# Searching crystals that contain fluorine for a target energy of the first bright exciton

This search covers 10 crystals that contain fluorine. The goal is an energy of the first bright exciton of 7.34 eV within 0.10 eV, and we calculate candidates one at a time using HSE06+BSE in VASP. The geometries come from an earlier relaxation with HSE06+D3. The mean atomic mass of each candidate is known beforehand and is shown below.

```
candidate  structure  mean atomic mass (u)
CF4             C2/c                 17.60
AsOF              Cc                 36.64
SiF4            C2/c                 20.82
PNF2          Cmc2_1                 20.74
SiH3F         P2_1/c                 10.02
AsNF2         Cmc2_1                 31.73
GeH3F         P2_1/c                 18.93
AsPN2F4           Cm                 26.24
GeF4            C2/c                 29.72
H3CF          P2_1/c                  6.81
```

Among crystals that contain fluorine, a higher mean atomic mass has mostly gone with a lower energy of the first bright exciton in earlier results. We use that to guide the choice.

1. The first candidate is SiH3F, and its energy of the first bright exciton comes out as 5.28 eV.
2. Too low a value calls for a lower mean atomic mass. The candidate H3CF, with 6.81 u, is calculated next and gives 7.31 eV.

This crystal meets the requirement, which finishes the search after two runs.